# Finding the uniaxial strain along x that gives SiO2 (rutile) a chosen band gap

Our task is to find the uniaxial strain along x that brings the band gap of SiO2 (rutile) to 5.24 eV, within 0.01 eV. Each trial is a calculation with PBEsol, run in the unnamed plane-wave code. Not every setting can be computed. The runs are limited to 0, +0.6, +1.2, +1.8, +2.4 and +3 %.

Our first run is at 0 %. It yields 5.35 eV.

The first setting tried was the outermost one available. The value it produced was too high. Only one direction is left open. The next run uses +1.8 % and returns 5.12 eV.

From the last two points, a straight line predicts the target at roughly +0.86 %. At +0.6 %, the nearest available setting, we get 5.27 eV.

The target lies between the results at +0.6 % and at +1.8 %. So the next run is at +1.2 %, between the two. It gives 5.20 eV.

No available setting meets the target. Between the neighbours +0.6 % and +1.2 % the result crosses 5.24 eV, but both miss it by more than the tolerance. The nearer one is +0.6 %, which gives 5.27 eV. Drawing a straight line between them, we would expect the target at about +0.86 %.